# Hunting for a particular effective electron mass among crystals that contain lead

The task is to find, among 11 crystals that contain lead, one with an effective electron mass of 0.365 mₑ, give or take 0.020 mₑ. Candidates are calculated one by one with r2SCAN in VASP.

The band gap of every candidate is known from earlier calculations and is listed here.

| candidate | structure | band gap (eV) |
|---|---|---|
| SrGe2PbO6 | Fm-3m | 0.4 |
| ZnPb3Se2S2 | Cm | 1.2 |
| Zn4PbTe4Se | R3m | 0.6 |
| SrHf2PbO6 | P-6m2 | 3.1 |
| Cd2PbTe2Se | Imm2 | 1.3 |
| Ti2SnPb3O9 | Pmm2 | 2.5 |
| ZrTiPb2O6 | R3m | 3.0 |
| ZnHg2PbS4 | R3m | 0.8 |
| Sr2HfPbO6 | C2/m | 2.8 |
| Cs2Pb2Br5Cl | I4/mmm | 2.1 |
| Hg2Pb3S5 | C2/m | 0.4 |

Earlier results for crystals that contain lead show that those with a larger band gap mostly have a larger effective electron mass as well, which helps to guide the choice.

Beginning with SrGe2PbO6, we obtain an effective electron mass of 0.168 mₑ.

Too low, so we turn to a larger band gap, choosing ZnHg2PbS4 (0.8 eV), which gives 0.162 mₑ.

Here the rule of thumb fails: the value for ZnHg2PbS4 moves away from the target, so the band gap cannot be all that matters. The search carries on. To bring the value up, the next choice has a larger band gap: Cd2PbTe2Se, at 1.3 eV, giving 0.353 mₑ.

This crystal is the one the search set out to find.